The question here is which of 12 crystals of space group P-4m2 has a formation energy of -0.48 eV/atom, within 0.10 eV/atom. The formation energy is calculated for one candidate at a time with SevenNet-l3i5 in SevenNet.

As a starting point, the workflow draws on earlier calculations of the mean nearest-neighbour distance, listed here for every candidate.

\begin{tabular}{lr}
\hline
candidate & mean nearest-neighbour distance (Å) \\
\hline
Co2NiIrGe2 & 2.372 \\
ZrTiO4 & 2.005 \\
TiTaO4 & 1.986 \\
MnCoNi3Pt3 & 2.582 \\
MnCo4Ni3 & 2.470 \\
NbFeCo3Cu3 & 2.519 \\
GaInP2 & 2.449 \\
RbTiCuN2 & 2.230 \\
GaInAs2 & 2.557 \\
GaInSb2 & 2.748 \\
Ga4BiSb3 & 2.696 \\
Hf3SnO8 & 2.050 \\
\hline
\end{tabular}

In earlier results for crystals of space group P-4m2, crystals whose mean nearest-neighbour distance is larger mostly have a formation energy that is higher, which serves as a guide for the selection. The search starts with MnCoNi3Pt3, and the calculation gives -0.19 eV/atom. This is too high, so the next candidate should have a smaller mean nearest-neighbour distance. The choice is NbFeCo3Cu3, whose mean nearest-neighbour distance is 2.519 Å, and it gives 0.04 eV/atom. The result for NbFeCo3Cu3 moved away from the target, against the rule of thumb, which shows that mean nearest-neighbour distance is not all that matters. The search continues. Since the result lies above the target, a crystal with a smaller mean nearest-neighbour distance is taken next: Co2NiIrGe2, at 2.372 Å, which gives -0.12 eV/atom. Following a straight line through the previous two results, the target should lie at a mean nearest-neighbour distance near 2.041 Å. Of the crystals not yet calculated, Hf3SnO8 (2.050 Å) is closest, giving -2.99 eV/atom. With the last result too low, RbTiCuN2 is chosen next for its larger mean nearest-neighbour distance of 2.230 Å. Its calculation gives -0.47 eV/atom. Since the result lies within the tolerance around the target of -0.48 eV/atom, this crystal is the one sought, and the search is complete.